This section describes how I searched for the pressure at which the volume per atom of NiPt3Si3Ge (Pm) equals 13.919 Å³ within 0.030 Å³, with calculations at the PBEsol level in the unnamed plane-wave code. Only 0, 2.5, 5 and 7.5 GPa can be used as settings.

At 0 GPa, the first calculation yields 14.452 Å³. The value so far is too high. Since pressure lowers the volume per atom, I moved to 5 GPa, which gave 14.091 Å³. A linear estimate from the last two points gives about 7.4 GPa, so I chose the nearest available setting, 7.5 GPa. This yields 13.928 Å³. This is within the tolerance of the target, so I stopped the search here.

Below, each run mentioned in the text appears in the order in which I performed it.

| pressure (GPa) | volume per atom (Å³) |
|---|---|
| 0 | 14.452 |
| 5 | 14.091 |
| 7.5 | 13.928 |